### Identifying a crystal with a target effective electron mass among crystals of space group Im-3m

Which of 8 crystals of space group Im-3m has an effective electron mass of 0.24 mₑ, within 0.01 mₑ? We calculated the effective electron mass with LDA in VASP 6.6.1, one candidate at a time.

The following table gives the band gap of the candidates, taken from earlier calculations.

```
candidate,band gap (eV)
Rb4CaCd3Cl12,2.6
Rb4Ca3CdCl12,4.4
CsK3Cl4,4.8
Ba4Zr3PbO12,2.5
Cs3KCl4,4.6
Ba4ZrPb3O12,0.9
Ba4Zr3SnO12,3.7
Ba4Zr3HfO12,3.2
```

For crystals of space group Im-3m, earlier results indicate that the effective electron mass is mostly larger where the band gap is larger. The search made use of this relation.

The search started with Rb4Ca3CdCl12, whose effective electron mass comes out as 0.45 mₑ. To lower the result, we selected a crystal with a smaller band gap: Ba4Zr3PbO12, at 2.5 eV. Its calculation yields 0.37 mₑ. The value lies above the target. The next candidate, Ba4ZrPb3O12, has a smaller band gap of 0.9 eV and gives 0.24 mₑ. With the tolerance met, this crystal is identified as the one sought.